We search 11 crystals of two elements for one with a density of 10.94 g/cm³ within 0.50 g/cm³, calculating density with PET-OMAD-S in UPET for one candidate at a time.

Prior values of mean atomic mass for every candidate are given in the table below.

```
candidate	structure	mean atomic mass (u)
LaAg	CsCl type	123.4
NiRu	R-3m	79.9
Si7Ge	Pmm2	33.7
PbC	R-3m	109.6
InAu2	I4/mmm	169.6
AlAs	wurtzite	51.0
HgS	wurtzite	116.3
PtIr3	Cu3Au type	192.9
Nb2C	Pnma	65.9
Mg3P	Cu3Au type	26.0
ZnPt	NiAs type	130.2
```

Previous results for crystals of two elements establish a tendency for the density to be higher where the mean atomic mass is higher. The search makes use of this.

The first calculation, for Nb2C, yields 7.95 g/cm³. The result is too low. Next is a crystal with a higher mean atomic mass: NiRu, with 79.9 u. It gives 11.01 g/cm³. This is the crystal that was sought, and the search ends.